## Surface energy screening across films with (100) faces that contain tin

Question: which of 8 films with (100) faces that contain tin has a surface energy of 0.642 J/m², within 0.030 J/m²? The surface energy is calculated with PET-OMat-S in UPET 0.3.1, one candidate at a time. Table: mean nearest-neighbour distance of the candidates, from earlier calculations.

```
candidate         crystal structure   film  mean nearest-neighbour distance (Å)
Cd2SnTe3(100)                I4/mmm  8.8 Å                                2.910
AuSn2Sb2(100)                  Aea2  9.9 Å                                2.785
LaCu2Sn2(100)                P4/nmm  6.7 Å                                2.729
Cu3Sn(100)                     Pmmn  8.5 Å                                2.626
SnPb3Te2Se2(100)               C2/m  7.2 Å                                2.980
SnPb2Te2Se(100)                Imm2  4.4 Å                                2.914
ScSnSe2I(100)                 I-4m2  4.5 Å                                2.639
ZrCuSn2(100)                 P4/nmm  4.1 Å                                2.699
```

Trend for films with (100) faces that contain tin from earlier results: larger mean nearest-neighbour distance, mostly lower surface energy. The search follows this trend.

First, SnPb2Te2Se(100) is calculated, giving 0.153 J/m².

This is too low, so a crystal with a smaller mean nearest-neighbour distance is next: LaCu2Sn2(100), with a mean nearest-neighbour distance of 2.729 Å. It gives 0.905 J/m².

The straight line through the two latest results reaches the target near a mean nearest-neighbour distance of 2.794 Å. The nearest candidate left is AuSn2Sb2(100), at 2.785 Å, which gives 0.172 J/m².

The closest result was that of LaCu2Sn2(100), 0.905 J/m². By the computed values and the search rule, the wanted mean nearest-neighbour distance lies between 2.729 Å and 2.785 Å. The list of untried candidates contains none in this range, and the search ends here without a match.